The pressure that gives RbLiAu2 (P4/mmm) a chosen volume per atom

The target is a volume per atom of 19.5 Å³ for RbLiAu2 (P4/mmm), within 0.2 Å³. The setting to vary is pressure. Each run uses PBEsol in VASP 6.6.1. The settings at which a calculation may be performed are restricted to 0, 2, 4 and 8 GPa.

Start at 8 GPa. The result is 18.3 Å³.

So far the result was too low. It is known that pressure lowers the volume per atom. That pointed to 4 GPa as the next setting. The run gave 19.6 Å³.

The target is met within the tolerance. That ends the search after two runs.

Between the runs, the value 19.5 Å³ is reached at roughly 4.31 GPa. This comes from interpolation.